## Crystals that contain cadmium: screening by mean nearest-neighbour distance

For 13 crystals that contain cadmium, the mean nearest-neighbour distance is not yet known. The crystal that reaches 2.62 Å, within 0.03 Å, is located by calculating the candidates successively with PBEsol in GPAW. Known in advance for all candidates is the mean atomic mass, as listed here:

```
candidate           mean atomic mass (u)
In2Cd3GeO8 (Cm)                       55
Cd4SnS6 (Cc)                          69
MgCd3O4 (P-43m)                       53
RbKCd2F6 (P4/mmm)                     46
CdSnSb2 (R3m)                        119
CdPbSe2 (Pmn2_1)                     119
Cd6TeSeS4 (R3)                        84
ZnCdC2O6 (R-3)                        30
Cd2SO (P4/mmm)                        68
Cd3Mo (Cu3Au type)                   108
CdCuGe (Ima2)                         83
MgCdGe (I-4m2)                        70
CdS (wurtzite)                        72
```

For crystals that contain cadmium, previous results indicate that the mean nearest-neighbour distance is mostly larger where the mean atomic mass is higher. The choice of the next candidate is based on this trend.

For ZnCdC2O6, the first candidate, the calculation yields 1.47 Å. Since the value is too low, CdSnSb2 is calculated next, its mean atomic mass (119 u) being higher. The result is 2.77 Å. The last two results, joined by a straight line, suggest a mean atomic mass of about 109 u. Among the candidates not yet calculated, Cd3Mo (108 u) is closest. It gives 2.94 Å. Against the expected tendency, Cd3Mo lies further from the target. Evidently the mean atomic mass does not determine the result alone. The search proceeds. A lower mean atomic mass is called for, as the last value was too high. For CdCuGe, with a mean atomic mass of 83 u, the calculation gives 2.61 Å. Since this result is within the tolerance, the crystal in question is the one looked for.